Setting the density of Ba2TiSnO6 (P4/mmm) by varying the biaxial strain in the (001) plane

The task is to find the biaxial strain in the (001) plane at which Ba2TiSnO6 (P4/mmm) has a density of 6.54 g/cm³, to within 0.01 g/cm³. Each run uses rigid-ion Morse in LAMMPS 22 Jul 2025. Runs can only be done at -1.2, 0, +1.2 and +2.4 %. Nothing in between is available.

The search begins at 0 %, with a result of 6.64 g/cm³. So far the result is too high. It is known that stretching a crystal usually lowers its density. This points to +2.4 % as the next setting, and it gives 6.46 g/cm³.

A straight line through the last two runs reaches the target at about +1.3 %. The nearest available setting is +1.2 %, which gives 6.55 g/cm³. The target of 6.54 g/cm³ is met within the tolerance, and the search finishes after three runs.